For Ga4SbAs2P (Cm), the question was which thickness of a film with (010) faces would bring the ionisation energy to 5.104 eV, within 0.010 eV. Runs with PBE in SIESTA were made to settle it. Calculations were limited to the settings 4.1, 6.2, 8.2 and 10.3 Å.

Starting at 8.2 Å, we found 4.857 eV. The value was too low. Since one run could not tell us the direction, we tried 4.1 Å next and obtained 5.102 eV. The result was close enough to 5.104 eV, within the tolerance, and the search stopped here.